At which strain along [100] under uniaxial stress does AlIn3Sb4 (Pm) attain a uniaxial stress of -1.05 GPa, to within 0.10 GPa? This was determined from PBE calculations performed with VASP. Calculations are available only at the following settings: -2, -1, +1 and +2 %.

An initial calculation at +1 % yields 0.56 GPa. Because more stretching needs more tensile stress, a value that is too high indicates on which side the target lies. The next run was therefore made at -2 % and yielded -1.04 GPa. The tolerance is thus satisfied, and the search terminates after two runs.